**Adjusting the biaxial strain in the (001) plane until Mg2Pb (antifluorite) has the required in-plane stress**

I looked for the biaxial strain in the (001) plane at which the in-plane stress of Mg2Pb (antifluorite) hits 0.72 GPa (tolerance 0.10 GPa), using PET-OMat-S in UPET. Runs are only available at -1.5, -0.75, +0.75 and +1.5 %.

First run at −0.75 %, result −0.42 GPa. Since more stretching needs more tensile stress and the value so far is too low, +0.75 % is the next setting to try. It gives 0.46 GPa. A linear estimate from the last two runs points to about +1.19 %, so I ran the nearest setting, +1.5 %: 0.96 GPa. The target of 0.72 GPa lies between the results for +0.75 % and +1.5 %, which are adjacent settings, yet neither is within the tolerance. +1.5 % comes closest at 0.96 GPa. Linear interpolation puts the crossing near +1.14 %.